### A worked search: refractive index across crystals of space group P4/nmm

This example shows how to search 8 crystals of space group P4/nmm for a refractive index of 2.6, to within 0.1, by calculating the refractive index of one candidate at a time with LDA in Quantum ESPRESSO 7.5.

Earlier calculations provide the following values of the band gap for the candidates.

<table>
<tr><th>candidate</th><th>band gap (eV)</th></tr>
<tr><td>CaClF</td><td>5.3</td></tr>
<tr><td>BaLiTeF</td><td>2.5</td></tr>
<tr><td>BaAgTeF</td><td>1.6</td></tr>
<tr><td>KMgSb</td><td>1.3</td></tr>
<tr><td>BaHI</td><td>2.2</td></tr>
<tr><td>LiHO</td><td>4.2</td></tr>
<tr><td>LaClO</td><td>3.8</td></tr>
<tr><td>YClO</td><td>4.7</td></tr>
</table>

We can use earlier results for crystals of space group P4/nmm here: those with a larger band gap mostly have a lower refractive index, so this guides the choice.

First, BaHI: the calculation gives 2.2. The result is below the target, so the next candidate should have a smaller band gap. We choose KMgSb, with 1.3 eV, and get 2.8. Fitting a straight line to the last two results, we expect the target near a band gap of 1.6 eV. We try BaAgTeF, the nearest remaining candidate at 1.6 eV, and get 2.6. That is close enough to the target of 2.6, so the search ends with this crystal.